Suppose we want a crystal with a mean nearest-neighbour distance of 2.81 Å, give or take 0.03 Å, among 11 crystals of space group Pmm2. We calculate the mean nearest-neighbour distance of the candidates one by one with MACE-MPA-0, using MACE.

The mean atomic mass is already known for every candidate and is listed in the table below.

```
candidate    mean atomic mass (u)
CsYSO                       67.47
Zn3Pt3As2                  116.40
HfTa3Cr2N6                  75.78
FeCoNi2B4                   34.43
Zn3CdTe2SeS                 84.35
K2MgTiO4                    26.80
TaNb3Sb4                   118.34
AlIn3Sb2P2                  84.61
Ni5PdSn2                    79.66
CrW2MoO12                   44.23
SrHf2SnO6                   65.93
```

For crystals of space group Pmm2, earlier results show that the mean atomic mass and the mean nearest-neighbour distance mostly rise together, so that a higher mean atomic mass goes with a larger mean nearest-neighbour distance. We used this trend to pick the next candidate.

We begin the search with Zn3Pt3As2 and obtain a mean nearest-neighbour distance of 2.62 Å.

That is too low. The next candidate should have a higher mean atomic mass, so we choose TaNb3Sb4, with 118.34 u, and obtain 2.81 Å.

This crystal is therefore the one we set out to find, with 2.81 Å as the target, and no further candidates needed checking.